I looked for the pressure at which the mean nearest-neighbour distance of Pd (fcc) hits 2.7671 Å (tolerance 0.0020 Å), using PBE in CP2K. Runs are only available at 0, 1.5, 3 and 6 GPa.

At 0 GPa the result is 2.7969 Å.

Since pressure usually brings the atoms closer together and the value so far is too high, 3 GPa is the next setting to try. It gives 2.7809 Å.

Drawing a straight line through the last two results gives about 5.6 GPa. At 6 GPa, the closest setting, the result is 2.7666 Å.

That meets the target of 2.7671 Å within the tolerance, so no further runs are needed.